At which strain along [001] under uniaxial stress does the effective electron mass of TiO2 (C2/m) come to 1.729 mₑ, to within 0.020 mₑ? This is answered here by PBE calculations using Quantum ESPRESSO. The available settings are restricted to 0, +1.2, +2.4 and +3.6 %.

The initial run is carried out at 0 % and gives 2.037 mₑ. The first run was made at an extreme of the available settings, and the value obtained was too high. Only the settings on one side therefore remain, and +2.4 % is taken next. It gives 1.828 mₑ. The last two runs, joined by a straight line, put the target at roughly +3.5 %. The run is made at +3.6 %, the nearest available setting, and gives 1.722 mₑ. The target of 1.729 mₑ is thus reached within the tolerance, and the search ends here.

The following table lists every run mentioned in the preceding text, in the sequence in which the runs were made.

| strain (%) | electron mass (mₑ) |
|---|---|
| 0 | 2.037 |
| 2.4 | 1.828 |
| 3.6 | 1.722 |